At which pressure does the change in volume per atom of BaZr2PbO6 (Amm2) come to -4.6 %? The answer is found by calculations with PBEsol in Quantum ESPRESSO 7.5. A deviation of up to 0.3 % is accepted. Only the settings 3, 6, 9 and 12 GPa are available for runs.

The first run is at 12 GPa. It gives -6.7 %. The first run used the setting at one end of the range, and its value is too low. Only settings on one side of it remain. The next run uses 6 GPa. It gives -3.6 %. The last two results define a straight line. This line meets the target at about 7.9 GPa. The next run uses the nearest setting, 9 GPa, and gives -5.2 %. Between 6 GPa and 9 GPa there is no further setting to try. The target of -4.6 % falls between their two results, but both miss the tolerance. The best available setting is 9 GPa, which gives -5.2 %. A linear estimate puts the target at roughly 7.9 GPa.

The following table summarizes every run. Rows follow the order in which the runs were made.

| pressure (GPa) | change in volume (%) |
|---|---|
| 12 | -6.7 |
| 6 | -3.6 |
| 9 | -5.2 |